Target: a formation energy of -1.081 eV/atom ± 0.060 eV/atom. Candidates: 13 crystals that contain zinc. Method: vdW-DF-cx, SIESTA, one candidate per run.

Values of volume per atom from earlier calculations are given for all candidates in the table below.

```json
[
  {"candidate": "MgZn4Se2S3", "structure": "R3m", "volume per atom (Å³)": 22.1},
  {"candidate": "Zn2NCl", "structure": "P3m1", "volume per atom (Å³)": 16.5},
  {"candidate": "Mg3Zn2CdS6", "structure": "Pm", "volume per atom (Å³)": 22.5},
  {"candidate": "Mg5Zn3Se7S", "structure": "R3m", "volume per atom (Å³)": 25.3},
  {"candidate": "Sc4ZnCdO8", "structure": "F-43m", "volume per atom (Å³)": 12.5},
  {"candidate": "ZnHg4Te5", "structure": "Imm2", "volume per atom (Å³)": 32.8},
  {"candidate": "MgZn2Hg3O6", "structure": "P3m1", "volume per atom (Å³)": 14.5},
  {"candidate": "ZnGeO3", "structure": "Amm2", "volume per atom (Å³)": 14.3},
  {"candidate": "ZnAg2SnS4", "structure": "I-4", "volume per atom (Å³)": 22.8},
  {"candidate": "Zn2Si2As3P", "structure": "C2", "volume per atom (Å³)": 21.4},
  {"candidate": "Mg2ZnCdS4", "structure": "Cm", "volume per atom (Å³)": 23.0},
  {"candidate": "Mg5Zn2S7", "structure": "Immm", "volume per atom (Å³)": 17.6},
  {"candidate": "ZnSnO2", "structure": "P2_1/m", "volume per atom (Å³)": 15.3}
]
```

Earlier results for crystals that contain zinc show that those with a larger volume per atom mostly have a higher formation energy. This guides the choice of candidates.

The search starts with Mg2ZnCdS4, which gives -1.148 eV/atom. This is too low, so a crystal with a larger volume per atom is taken next: Mg5Zn3Se7S, with 25.3 Å³. It gives -1.065 eV/atom. The result matches the target of -1.081 eV/atom, so this crystal is the one looked for, found after two runs.